Objective: find the biaxial strain in the (001) plane at which the maximum zone-centre phonon frequency without LO shift of SiO2 (rutile) reaches 1136.9 cm⁻¹, within 6.0 cm⁻¹. Method: BKS calculations in LAMMPS 22 Jul 2025. Only the settings -3, -1.5, 0, +1.5 and +3 % can be run.

At -3 %, the first result is 1233.5 cm⁻¹. The extreme setting used first gave a value above the target, so the search continues on one side only, with 0 %. The result is 1165.4 cm⁻¹. A straight line through the last two runs reaches the target at about +1.3 %. The nearest available setting is +1.5 %, which gives 1134.5 cm⁻¹. This is within tolerance of the target, and the search ends.